Picking a crystal from crystals that contain sulfur by its effective electron mass

This search aims to find which of 13 crystals that contain sulfur reaches an effective electron mass of 0.786 mₑ, to within 0.030 mₑ. The calculations use r2SCAN+D4 in VASP, one crystal after another.

Each candidate's minimum direct gap has been calculated before, and those values are collected below.

| candidate | structure | minimum direct gap (eV) |
|---|---|---|
| Ga2SeS | P6_3mc | 1.79 |
| MgZn3S4 | P3m1 | 2.92 |
| La2Te2S | R-3m | 1.53 |
| ZnHgS2 | P-4m2 | 0.94 |
| In4TeSeS2 | P3m1 | 0.66 |
| Zn3Bi2S2Cl8 | C2/m | 3.19 |
| Zn4CdSe2S3 | R3m | 1.82 |
| CdHgS2 | P-4m2 | 0.63 |
| Sb2S3 | R-3m | 0.58 |
| InBiS3 | R3m | 1.54 |
| BiSBr | Pnma | 2.38 |
| Ga2SeS | R3m | 1.77 |
| Mg3Bi2S2Cl8 | C2/m | 2.36 |

Earlier results for crystals that contain sulfur offer a useful guide: among them, a larger minimum direct gap mostly goes with a larger effective electron mass. That pattern shapes the choice of which candidate to try. The search starts with In4TeSeS2, which gives 0.132 mₑ. The value lies below the target. A larger minimum direct gap is needed, and MgZn3S4, with 2.92 eV, gives 0.211 mₑ. The result falls short, which calls for a crystal with a larger minimum direct gap. The choice falls on Zn3Bi2S2Cl8, at 3.19 eV, and the calculation gives 0.776 mₑ. This is within the tolerance of the target value, so this crystal is the answer.